Here I looked for the share of Sn replaced by Ge that gives SnPbP2 (P3m1) a mean nearest-neighbour distance of 2.566 Å, allowing a deviation of 0.007 Å. All runs used PBE+D3(BJ) in VASP. Keep in mind that we can only run the calculations at 0, 33.3, 66.7 and 100 %, so the answer has to be one of those settings.

Starting at 33.3 %, the value is 2.481 Å.

This is below the target. With only one point it is not clear in which direction to move, so I tried 0 % next, which gives 2.564 Å. This result is within the tolerance, which ends the search.